The question is at which biaxial strain in its plane the minimum direct gap of NbBiSe2S2 (single layer) reaches 1.12 eV, within 0.04 eV. Calculations with GLLB-SC in GPAW provide the answer. The crystal structures used in these calculations had previously been relaxed with PBEsol. Calculations are available only at 0, +1.5, +3 and +4.5 %, so the search is confined to these settings.

The value obtained at +4.5 %, the starting point, is 1.33 eV. With the first run placed at one end of the range of settings and its result too high, the remaining candidates all lay on one side, and the following run, at +1.5 %, gave 0.86 eV.

From the last two runs, a linear estimate puts the target at roughly +3.2 %. The closest setting that can be used is +3 %, where the value is 1.10 eV. This lies within the tolerance, and the search ended there.